Among 13 crystals that contain nitrogen, which one reaches a shear modulus of 52 GPa, within 4 GPa? Candidates are calculated one by one with PET-OMat-S in UPET 0.3.1. For each candidate, the formation energy is available from earlier calculations:

```json
[
  {"candidate": "AlInB2N4", "structure": "Pm", "formation energy (eV/atom)": -0.61},
  {"candidate": "GaIn2As2N", "structure": "Imm2", "formation energy (eV/atom)": -0.05},
  {"candidate": "Zr3CN", "structure": "R3m", "formation energy (eV/atom)": -1.15},
  {"candidate": "YSc2Al3N6", "structure": "C2/m", "formation energy (eV/atom)": -1.30},
  {"candidate": "YSc4N5", "structure": "I4/m", "formation energy (eV/atom)": -1.89},
  {"candidate": "Al2In5N7", "structure": "C2", "formation energy (eV/atom)": -0.36},
  {"candidate": "V3CN2", "structure": "Immm", "formation energy (eV/atom)": -0.86},
  {"candidate": "HfNb2CN2", "structure": "C2/m", "formation energy (eV/atom)": -1.11},
  {"candidate": "Nb2CrMoN2", "structure": "P2_1/m", "formation energy (eV/atom)": -0.69},
  {"candidate": "Ta2W3MoN6", "structure": "P3m1", "formation energy (eV/atom)": -0.35},
  {"candidate": "MgSnN2", "structure": "P-4m2", "formation energy (eV/atom)": -0.38},
  {"candidate": "Al2InAsN2", "structure": "I-4m2", "formation energy (eV/atom)": -0.40},
  {"candidate": "GeSn2N4", "structure": "R3m", "formation energy (eV/atom)": 0.17}
]
```

Going by earlier results for crystals that contain nitrogen, those with a higher formation energy mostly have a lower shear modulus. This guides which one to try.

1. Starting with MgSnN2, the result is 64 GPa.
2. To bring the value down, Ta2W3MoN6 is next, as its formation energy is higher (−0.35 eV/atom). The result is 53 GPa.

Ta2W3MoN6 meets the target with 53 GPa, after two runs.